We're looking through 14 crystals of three elements for a maximum zone-centre phonon frequency without LO shift of 705.8 cm⁻¹, with a tolerance of 20.0 cm⁻¹. The maximum zone-centre phonon frequency without LO shift of each candidate is calculated with SevenNet-0 in SevenNet as we go. The table below lists the volume per atom of each candidate, known from earlier calculations.

| candidate | structure | volume per atom (Å³) |
|---|---|---|
| Ta2NbGe6 | C222 | 16.47 |
| KNaO | half-Heusler | 18.84 |
| PdPt3Si4 | Pm | 15.34 |
| TiIrO4 | Cmmm | 10.96 |
| Te2SO9 | Cmmm | 13.45 |
| Cd2SbBr | P3m1 | 36.19 |
| ZrHfB2 | P4/mmm | 14.48 |
| Li6Ga5Cd | P3m1 | 15.85 |
| HfMoO4 | P2_1/c | 12.53 |
| MgPtSb | half-Heusler | 21.39 |
| In3Ag5O4 | Pm | 18.00 |
| Li2TaSe2 | P-4m2 | 20.61 |
| SiGe8Sn | Cm | 24.46 |
| Al2CuAg | R3m | 15.36 |

Going by earlier results for crystals of three elements, those whose volume per atom is larger mostly have a maximum zone-centre phonon frequency without LO shift that is lower. That steers the next pick.

Our first calculation is for KNaO, which comes to 221.4 cm⁻¹.

The result lies below the target. The next candidate therefore has a smaller volume per atom, namely TiIrO4 at 10.96 Å³, and gives 712.0 cm⁻¹.

That matches 705.8 cm⁻¹, so the search ends here after two runs.